## Screening crystals that contain tungsten for a target formation energy

This entry records a search among 12 crystals that contain tungsten for one with a formation energy of -0.40 eV/atom, within 0.10 eV/atom. Candidates are calculated one after another with r2SCAN+rVV10, using the unnamed plane-wave code.

For reference, the table below lists the mean nearest-neighbour distance of every candidate from previous calculations.

```
candidate     structure  mean nearest-neighbour distance (Å)
Ti2CuW           P4/mmm                               2.6898
Re2W2Te7Se         P3m1                               2.6764
Hf2WMoO10            Cm                               1.8789
W2Te3Se           P-6m2                               2.6764
W4Te3Se3S2         P3m1                               2.5593
Re2WTe2Se2S2       P3m1                               2.5355
W2N               P-31m                               2.0641
VRu2WO8            Cmmm                               1.9209
Zr2VWO8            Cmmm                               1.9738
CoW              P4/mmm                               2.6139
PtWS4              P2/m                               2.3998
Ag2WSe4           I-42m                               2.4391
```

In earlier results for crystals that contain tungsten, those with a larger mean nearest-neighbour distance have mostly had a higher formation energy. This trend, which holds for crystals that contain tungsten, is used to guide the choice.

1. The first candidate is Re2W2Te7Se, with a formation energy of 0.02 eV/atom.
2. Since this lies above the target, the next candidate is W4Te3Se3S2, with a smaller mean nearest-neighbour distance of 2.5593 Å. It gives -0.46 eV/atom.

This is the crystal that matches -0.40 eV/atom, so the search finishes here.